Finding the share of Na replaced by K at which NaH (rock salt) reaches a target volume per atom

In this exercise, we look for the share of Na replaced by K at which NaH (rock salt) has a volume per atom of 18.47 Å³, to within 0.40 Å³. The calculations use PET-OMAD-S in UPET 0.3.1. Keep in mind that runs exist for 0, 25, 50, 75 and 100 % only.

At 75 %, the first calculation gives 20.19 Å³. The result is too high, but a single run cannot tell us which way to move. A second run at 25 % gives 16.18 Å³. Drawing a straight line through the last two results, we expect the target at about 54 %. We run at the closest available setting, 50 %, and get 18.27 Å³. This is within the tolerance, so the search ends here.